**Which of the crystals that contain gallium has the wanted effective hole mass?**

Using PBEsol in VASP, we calculate the effective hole mass of 16 crystals that contain gallium one at a time until one reaches 2.27 mₑ, within 0.10 mₑ.

Earlier calculations give the band gap of each candidate:

```
candidate      structure  band gap (eV)
AlGa2In3N6          Amm2          0.383
ScAl2GaIn2N6          Cm          1.601
LaGa2BiO6          P-3m1          2.194
Al2Ga5InP8           I-4          1.493
Al2GaIn2Sb5           C2          0.430
Ga4As2BrCl            Pm          0.713
AlGaInAs3         C222_1          0.528
GaPO4             C222_1          4.552
Ga2AsP              Cmm2          1.075
Al4GaIn5As6P4         Pm          0.565
Ga2O3             Cmc2_1          2.507
Al2GaAs3            Imm2          1.333
Sc4GaN5             I4/m          0.482
Al3GaSbAs3          Ima2          0.474
AlGaIn2O6          P-3m1          1.678
Ga5InP6             Pmm2          1.337
```

The choice follows a trend seen in earlier results for crystals that contain gallium. Those with a larger band gap mostly have a larger effective hole mass.

1. First we calculate AlGa2In3N6, which gives an effective hole mass of 0.51 mₑ.
2. The result falls short, so we pick LaGa2BiO6, whose band gap is larger at 2.194 eV. We obtain 2.32 mₑ.

So this is the crystal we want. The search takes two runs in total.